This section asks what strain along [11-20] under uniaxial stress brings the minimum direct gap of InTe (P6_3/mmc) to 0.646 eV. A tolerance of 0.009 eV applies, and the calculations use r2SCAN+D4 in VASP. All calculations start from structures that had been relaxed with PBE+D3(BJ). Calculations are available only at -0.8, 0, +0.8 and +1.6 %.

The initial run is made at 0 % and gives 0.707 eV. The target lies below this value. A second run at −0.8 % is needed to see which way the value moves. It returns 0.764 eV. A straight line through the last two runs reaches the target at about +0.86 %. The nearest available setting is +0.8 %, which gives 0.650 eV. This meets the target of 0.646 eV within the tolerance. Three runs were needed in total.